## Setting the volume per atom of Nb2O5 (C2/m) by varying the biaxial strain in the (010) plane

At which biaxial strain in the (010) plane does the volume per atom of Nb2O5 (C2/m) reach 14.770 Å³, within 0.040 Å³? Calculations with MACE-MPA-0+D3(BJ) in MACE 0.3.16 answer this. Runs can only be done at -2, -1, 0, +1 and +2 %. Nothing in between is available.

The search begins at 0 %, with a result of 14.491 Å³. The value so far is too low. Since stretching a crystal usually gives it more volume, the next run moves to +1 %, which gives 14.666 Å³.

Joining the last two results by a straight line gives about +1.6 % for the target. At +2 %, the nearest setting, the result is 14.846 Å³. No available setting meets the tolerance. The neighbours +1 % and +2 % bracket 14.770 Å³, and of these +2 % comes closest at 14.846 Å³. Linear interpolation puts the target near +1.6 %.